The target was a density of 6.08 g/cm³, with a tolerance of 0.10 g/cm³, and the candidates were 10 crystals that contain oxygen. Each run used LDA in GPAW 26.7.0 and covered a single candidate.

The known mean atomic mass of each candidate is given below.

| candidate | mean atomic mass (u) |
|---|---|
| Hf3SnO8 (P-4m2) | 65 |
| MgZnO2 (Pmc2_1) | 30 |
| BaCaHf2O6 (Pm) | 63 |
| Sc2TaNbO8 (P-1) | 41 |
| Mg2CuO3 (P-3m1) | 27 |
| HfTi2VO8 (P2) | 38 |
| Ga2Ge2O5 (P-3m1) | 41 |
| Ba2ZrTiO6 (P4/mmm) | 51 |
| HfSiGePbO8 (P-1) | 51 |
| BaCaTi2O6 (Fm-3m) | 37 |

Among crystals that contain oxygen, earlier results showed that the density was mostly higher where the mean atomic mass was higher. The search followed this trend.

Starting with Hf3SnO8, we found a density of 10.09 g/cm³. Since the last result was too high, a candidate with a lower mean atomic mass was taken. For BaCaTi2O6 (37 u), 5.23 g/cm³ was obtained. Since the value was below the target, the search moved to a higher mean atomic mass with Sc2TaNbO8, at 41 u, which gave 6.11 g/cm³. The value was close enough to 6.08 g/cm³, and the search stopped with this crystal.